## Change in volume per atom across point defects in crystals that contain palladium: finding a match to the target

The question is which of 11 point defects in crystals that contain palladium has a change in volume per atom of 13.383 %, within 0.300 %. The change in volume per atom is calculated for one candidate at a time with LDA in GPAW 26.7.0. Here are the values of distance to the site's neighbours for the candidates, all from earlier calculations:

| candidate | crystal structure | defect | mean distance to neighbours (Å) |
|---|---|---|---|
| PdSe2 | Pa-3 | 25% Cu | 2.5101 |
| CoNiPd2Ge4 | Pm | 25% Ga | 2.5556 |
| LaPd2Si2 | I4/mmm | 25% Al, +1.5% biaxial strain in the (001) plane | 2.5297 |
| PdPtSi2 | Pmc2_1 | 25% As, +2.4% biaxial strain in the (010) plane | 2.6735 |
| Cu3Pd2 | P4/mmm | 16.7% Au | 2.7679 |
| Ti3PdSi4 | Pm | 25% Bi | 2.8742 |
| Ni2Pd4Ge3 | Amm2 | 25% Li | 2.5201 |
| AgAuPd4Sn4 | Pm | 25% Sb | 2.8657 |
| SrPd2Ge2 | I4/mmm | 25% As | 2.5310 |
| PdTeSe | P3m1 | Cl-doped, cell of 27 atoms | 2.5905 |
| LiAl2Pd | Heusler | Mn-doped, cell of 32 atoms | 2.5224 |

For point defects in crystals that contain palladium, earlier results show that the change in volume per atom is mostly larger where the distance to the site's neighbours is larger, so the search follows that trend. The first candidate is Cl-doped PdTeSe, and its change in volume per atom comes out at 0.463 %. As the result lies below the target, the search continues with Ti3PdSi4 with 25% Bi, where the distance to the site's neighbours is larger at 2.8742 Å, and obtains 13.302 %. This is the crystal we were looking for, so the search stops here.